### Strain along a shortest lattice vector under uniaxial stress as a control on the minimum direct gap of ZrS2 (single layer)

My aim in this section is to find the strain along a shortest lattice vector under uniaxial stress at which ZrS2 (single layer) attains a minimum direct gap of 1.304 eV, to within 0.010 eV. The calculations were done with PBE, using GPAW. The atomic positions and cell shapes are those obtained by an earlier relaxation with r2SCAN. Calculations are available only at the following settings: 0, +1, +2 and +4 %.

At 0 %, the starting point, the result is 1.542 eV. I began at one end of the range of settings, and the result there was too high. All remaining candidates lie on the opposite side, so the second run uses +1 %. It gives 1.478 eV. On a linear estimate from the last two runs, the target lies at about +3.7 %. The next run was therefore at +4 %, which is as close as the settings allow, and it gives 1.299 eV. With this result inside the tolerance, no further runs are needed. The search took three runs.